At what pressure does SiGe5 (I-4m2) attain a volume per atom of 21.77 Å³, to within 0.08 Å³? Calculations with PBEsol in GPAW are used to answer this. Within this study, a crystal can be evaluated at 0, 1.5, 3 and 4.5 GPa only.

The search begins at 1.5 GPa, where the result is 22.01 Å³. The result up to this point is too high. Given that pressure lowers the volume per atom, the setting 4.5 GPa is examined next. It gives 21.26 Å³.

A straight line through the last two results reaches the target at about 2.5 GPa. The nearest available setting, 3 GPa, gives 21.62 Å³. The search ends without a setting that satisfies the tolerance. Between the neighbouring settings 1.5 GPa and 3 GPa the result passes the target of 21.77 Å³, but neither is close enough. The best available is 3 GPa, at 21.62 Å³. Linear interpolation places the target at about 2.4 GPa.

The following table summarises all runs in the sequence in which they were performed.

```
pressure (GPa),volume per atom (Å³)
1.5,22.01
4.5,21.26
3,21.62
```